The question was which biaxial strain in the (001) plane brings the density of TaN (I4_1md) to 14.7 g/cm³, give or take 0.1 g/cm³. I answered it with SevenNet-0+D3(BJ) runs in SevenNet 0.13.0. Keep in mind that the settings are limited to -2, -1, 0, +1 and +2 %.

I began with a run at −1 %. It came out at 15.2 g/cm³.

The value is too high. From physics, stretching a crystal usually lowers its density. So the next run uses +1 %. The result is 14.9 g/cm³.

A straight line through the last two runs reaches the target at about +2.3 %. The nearest available setting is +2 %. It gave 14.7 g/cm³.

This lies within the tolerance of the target. The search took three runs.

For reference, this is the full list of runs in the order they were done.

```
strain (%)  density (g/cm³)
−1                     15.2
1                      14.9
2                      14.7
```